### Volume per atom as a selection criterion for crystals of three elements

A volume per atom of 15.25 Å³, within 0.40 Å³, is the target of this search among 9 crystals of three elements. For each candidate, the volume per atom is obtained from a separate PBE+U calculation in VASP 6.6.1.

For all candidates, the mean atomic mass is available in advance, as listed below.

```json
[
  {"candidate": "TiNiO3 (R-3)", "mean atomic mass (u)": 30.91},
  {"candidate": "LiEuIr (Pnma)", "mean atomic mass (u)": 117.04},
  {"candidate": "Eu4MgNi (F-43m)", "mean atomic mass (u)": 115.14},
  {"candidate": "CrRuO4 (Pc)", "mean atomic mass (u)": 36.18},
  {"candidate": "ErMn2F8 (I-42m)", "mean atomic mass (u)": 39.01},
  {"candidate": "CoAgF4 (P2_13)", "mean atomic mass (u)": 40.47},
  {"candidate": "K6FeO4 (P6_3mc)", "mean atomic mass (u)": 32.22},
  {"candidate": "Rb3Ni2O4 (Cc)", "mean atomic mass (u)": 48.64},
  {"candidate": "Rb5Mn3O6 (I-42d)", "mean atomic mass (u)": 49.15}
]
```

Among crystals of three elements, earlier results show that the volume per atom is mostly larger where the mean atomic mass is higher. The candidates are chosen with this in mind.

As the first candidate, ErMn2F8 is calculated, and its volume per atom comes out as 12.76 Å³. The last result falls short of the target. A candidate with a higher mean atomic mass is therefore calculated: Rb5Mn3O6 (49.15 u), which yields 21.39 Å³. A linear estimate from the last two results places the target near a mean atomic mass of 41.94 u. The closest remaining candidate is CoAgF4, at 40.47 u, which yields 15.75 Å³. The search was concluded without a match after three runs. Based on the results obtained and the rule used to guide the search, the sought crystal is expected to have a mean atomic mass between 39.01 u and 40.47 u, but none of the untried candidates falls within this range. The closest result was obtained for CoAgF4, with 15.75 Å³.